### Finding the biaxial strain in the (110) plane that gives Mg2ZnCdO4 (P4/mmm) a chosen minimum direct gap

Calculations with LAK in VASP are used to find the biaxial strain in the (110) plane at which Mg2ZnCdO4 (P4/mmm) has a minimum direct gap of 3.119 eV. A deviation of up to 0.020 eV is accepted. The structures come from an earlier relaxation with PBEsol. A run can be set up at -2, -1, 0, +1 and +2 %, but not at any other setting.

The first run, at 0 %, gives 3.271 eV.

The result is too high, but a single run does not show the direction. The next run, at +1 %, gives 3.106 eV. That meets the target within the tolerance, so the search finishes with two runs.